A search for minimum direct gap among crystals of space group C2/m

Target: a minimum direct gap of 4.951 eV, within 0.200 eV. Candidates: 15 crystals of space group C2/m. Method: LDA in VASP 6.6.1, one calculation per candidate. For the record, PBEsol was used to relax the crystal structures before these values were calculated. Each candidate's mean atomic mass is already available. Here they are.

| candidate | mean atomic mass (u) |
|---|---|
| Na2HfZnO4 | 44.23 |
| Sc4InN5 | 36.47 |
| YIn2Cu3O6 | 50.43 |
| SiGe | 50.36 |
| ZrHfO4 | 55.62 |
| K2BiSbTe4 | 114.92 |
| TaAlO4 | 45.32 |
| Sr4GeSnO8 | 47.84 |
| YAl2Cu3O6 | 35.79 |
| Cs2BiSbTe4 | 138.37 |
| Bi4PIO4 | 105.78 |
| Al2O3 | 20.39 |
| Y2Si2O7 | 31.45 |
| Ga2HgSe2 | 99.60 |
| Ba2LaTaO6 | 69.05 |

Previous results for crystals of space group C2/m point to a simple pattern. Where the mean atomic mass is higher, the minimum direct gap is mostly smaller, and the search follows that. The first candidate is SiGe, with a minimum direct gap of 0.700 eV. Since the value falls short, we turn to Al2O3, with a lower mean atomic mass of 20.39 u. The result is 4.834 eV. The candidate Al2O3 meets the target with 4.834 eV, after two runs.